This search goes through 11 crystals of three elements to find one with a volume per atom of 14.17 Å³ within 0.60 Å³. Candidates are calculated one by one using PBE in VASP. Each candidate comes with a known mean atomic mass, listed below.

| candidate | mean atomic mass (u) |
|---|---|
| In3Pt3Sn2 (Pmm2) | 145.89 |
| MgZrN2 (R-3m) | 35.89 |
| ScMnCo (Amm2) | 52.94 |
| La5YO9 (P3m1) | 61.83 |
| Nd6Ni2Sn (Immm) | 122.39 |
| Ti2AlGa (Pmmm) | 48.11 |
| SnPbO3 (P4mm) | 74.78 |
| LuAuGe (P6_3mc) | 148.19 |
| Cs2TeBr6 (Fm-3m) | 96.98 |
| Ga2PbO4 (Cc) | 58.66 |
| Nd4Ga12Fe (Im-3m) | 86.44 |

For crystals of three elements, earlier results suggest that the mean atomic mass and the volume per atom rise together: a higher mean atomic mass mostly means a larger volume per atom. The choice of candidate follows this rule.

Our first candidate, La5YO9, gives a volume per atom of 16.14 Å³. That is too high, so we move to a crystal with a lower mean atomic mass: ScMnCo, at 52.94 u. It gives 13.86 Å³. This crystal meets the target of 14.17 Å³ within the tolerance, so we stop after two runs.